To find the biaxial strain in the (010) plane at which AlIn2Cu3O6 (C2/m) has a mean nearest-neighbour distance of 1.9626 Å (within 0.0030 Å), I did a series of MACE-MPA-0 runs with MACE 0.3.16. The set-up only allows runs at 0, +1.5, +3 and +4.5 %, so I can't check any intermediate values.

A first calculation at 0 % came out at 1.9230 Å. So far the value had come out too low. As stretching a crystal usually moves its atoms apart, the sensible next step was +1.5 %, and that run gave 1.9434 Å. A linear estimate from the last two points puts the target at roughly +2.9 %, so the next run was at +3 %, the closest available setting, giving 1.9644 Å. That falls within the tolerance, so no further runs were needed.